# Finding a crystal with a target defect formation energy among gallium vacancies

Which of 10 gallium vacancies has a defect formation energy of 1.24 eV, within 0.07 eV? To answer this, we run PBE+D3(BJ) calculations in the unnamed code, one candidate at a time. Each candidate's outward shift of the neighbours is known from earlier calculations. The values are as follows.

```
candidate    crystal structure                                                                                           defect  mean outward shift of neighbours (Å)
GaIn3Se4                  P3m1                                                                     Ga vacancy, cell of 31 atoms                                 -0.52
Ga3InS4                   P3m1                                                       Ga vacancy (site 1 of 3), cell of 31 atoms                                  0.02
GaS                       R-3m                           Ga vacancy, +2.4% biaxial strain in the (0001) plane, cell of 63 atoms                                 -0.60
GaSe                       R3m               Ga vacancy (site 1 of 2), +2% biaxial strain in the (0001) plane, cell of 63 atoms                                 -0.57
Ga3InSe4                  P3m1                                                       Ga vacancy (site 1 of 3), cell of 31 atoms                                 -0.45
GaIn3Se3S                 P3m1                                                                     Ga vacancy, cell of 31 atoms                                 -0.53
GaIn3Te2Se2               P3m1                                                                     Ga vacancy, cell of 31 atoms                                 -0.56
Ga3InSe3S                 P3m1      Ga vacancy (next to 1 Ga and 3 S), +2% biaxial strain in the (0001) plane, cell of 31 atoms                                  0.20
Ga3InTeSe3                P3m1  Ga vacancy (next to 1 Ga and 3 Se), −0.75% biaxial strain in the (0001) plane, cell of 31 atoms                                 -0.64
VGaTe4                    P2/m                                                                     Ga vacancy, cell of 23 atoms                                 -0.13
```

To choose the next candidate, I rely on earlier results for gallium vacancies: those with a larger outward shift of the neighbours mostly have a higher defect formation energy.

For the first candidate, the Ga vacancy in GaIn3Se3S, we obtain 2.30 eV. Because the result is too high, we move to a smaller outward shift of the neighbours and choose the Ga vacancy in GaS (-0.60 Å). Its result is 1.08 eV. The last two results suggest, by a straight line, an outward shift of the neighbours of about -0.59 Å for the target. Among the candidates left, the Ga vacancy in GaSe (-0.57 Å) is nearest, and its result is 1.27 eV. The result falls within the tolerance, so this is the crystal the search is after.